Finding the biaxial strain in its plane that gives MoTeSe (single layer) a target mean nearest-neighbour distance

At which biaxial strain in its plane does the mean nearest-neighbour distance of MoTeSe (single layer) come to 2.624 Å, within 0.002 Å? Calculations with PBEsol in Quantum ESPRESSO answer the question. A run is possible at 0, +1.2, +2.4 and +4.8 %, and at no setting in between or beyond.

The search begins at 0 %, which gives 2.587 Å. The current value is too low, and stretching a crystal usually moves its atoms apart. The search therefore continues with +1.2 %, where it finds 2.595 Å. A straight line through the two latest runs hits the target at roughly +5.5 %. At +4.8 %, the nearest available setting, the result is 2.623 Å. This meets the target. The answer is +4.8 %, which gives 2.623 Å.

The following table records all runs from this section in the order they ran.

| strain (%) | mean nearest-neighbour distance (Å) |
|---|---|
| 0 | 2.587 |
| 1.2 | 2.595 |
| 4.8 | 2.623 |